Locating the share of Se replaced by S at which InCuSe2 (I-42d) attains a prescribed lattice parameter a

This section follows a search for the share of Se replaced by S that gives InCuSe2 (I-42d) a lattice parameter a of 5.689 Å, within 0.010 Å, the lattice parameter a being calculated with PBEsol in the unnamed plane-wave code. At our disposal are runs at the settings 0, 25, 50, 75 and 100 % and at no others, and it is within this set that the answer has to be found.

The search opens with a run at 50 %, which gives 5.621 Å. The value is below the target, and a single run leaves open which way to go. A further run is therefore made at 100 %, with the result 5.483 Å. A straight line through the last two runs reaches the target at about 25 %. The nearest available setting is 25 %, which gives 5.690 Å. This meets the target 5.689 Å within the tolerance, which concludes the search after three runs.